**Share of Ti replaced by Zr needed for the target mean nearest-neighbour distance of TiSiO4 (P2)**

Using PBE in GPAW, we search for the share of Ti replaced by Zr at which the mean nearest-neighbour distance of TiSiO4 (P2) equals 1.705 Å within 0.002 Å. Only the settings 0, 33.3, 66.7 and 100 % are available for runs.

We start at 100 % and obtain 1.727 Å. Since the first run, at an extreme setting, came out too high, settings on only one side are left. Next: 33.3 %, giving 1.696 Å.

A linear estimate from the last two runs puts the target near 53 %. We run at 66.7 %, the closest available setting, and get 1.706 Å. This is close enough to the target, and the search ends after three runs.